### Pb (fcc): adjusting the share of Pb replaced by Sn to reach a given density

Using CP2K and PBEsol, we look for the share of Pb replaced by Sn at which the calculated density of Pb (fcc) equals 10.0 g/cm³, allowing a deviation of 0.2 g/cm³. Keep in mind that runs are available only at 0, 25, 50, 75 and 100 %, so the answer has to be one of these values.

The first calculation, at 100 %, yields 7.0 g/cm³. Run one took an extreme setting and fell short. Settings on one side are all that is left. Trying 50 % gives 9.1 g/cm³. A straight line through the last two runs reaches the target at about 29 %. The nearest available setting is 25 %, and it gives 10.0 g/cm³. That is close enough to the target of 10.0 g/cm³, and the search stops after three runs.

Taken together, the calculations above make up the following list of runs, given in chronological order.

```
share replaced (%)  density (g/cm³)
100                             7.0
50                              9.1
25                             10.0
```